Among 10 crystals that contain magnesium, I'm looking for one whose effective electron mass comes to 0.10 mₑ, within 0.01 mₑ. Method: PBE+D3(BJ) in CP2K 2026.2, one candidate per run. All structures come from an earlier relaxation with r2SCAN. Here is the band gap for each candidate, taken from earlier calculations.

| candidate | band gap (eV) |
|---|---|
| MgAlInO4 (Imma) | 2.668 |
| MgCd2Te2S (Imm2) | 0.868 |
| MgCd2TeS2 (Cc) | 1.206 |
| Sr2MgPb2O7 (P-42_1m) | 1.556 |
| Mg2Cd4Te5S (Cm) | 0.925 |
| Mg3TeSeS (P3m1) | 1.535 |
| MgCd2S3 (Imm2) | 1.685 |
| Sr2MgSn2O7 (P-42_1m) | 2.506 |
| MgSiO3 (P2_1/c) | 4.896 |
| Mg2ZnCd2HgTe6 (C2) | 0.808 |

Guide for the choice: in earlier results for crystals that contain magnesium, those with a larger band gap mostly also have a larger effective electron mass.

I started with Sr2MgPb2O7, which gives an effective electron mass of 0.38 mₑ.

The result is above the target, so the next candidate should have a smaller band gap. MgCd2Te2S has 0.868 eV and comes out at 0.11 mₑ.

So this crystal is the one, and no further candidates need checking.